# HfTiPb2O6 (P4mm): setting the in-plane stress by means of biaxial strain in the (001) plane

The aim is to find the biaxial strain in the (001) plane at which the in-plane stress of HfTiPb2O6 (P4mm) reaches 4.23 GPa, within 0.30 GPa. This is determined by calculations with PET-OMat-S in UPET 0.3.1. The set of admissible settings is restricted to -2, -1, +1 and +2 %.

The search begins at −2 %, where the result is −2.62 GPa.

At this stage the result is too low. It is known that more stretching needs more tensile stress. The search therefore moves to +1 %, where the calculated value is 2.05 GPa.

A straight line through the last two runs reaches the target at about +2.4 %. The nearest available setting is +2 %, which gives 4.21 GPa.

This result is within the tolerance, and the search ends after three runs.